Calculations with PBEsol in VASP determine at which pressure the minimum direct gap of KLiI2O8 (R-3m) reaches 1.86 eV, to within 0.02 eV. Calculations are available only at 0, 2.5, 5 and 7.5 GPa.

At 0 GPa, the first run yields 2.04 eV. The opening run, at an extreme setting, gave too high a value. That leaves settings on a single side. Next is 5 GPa, with a result of 1.76 eV.

A straight line through the two latest results meets the target near 3.2 GPa, so the next run uses 2.5 GPa and gives 1.87 eV. This matches the target within the tolerance. The search ends here, after three runs.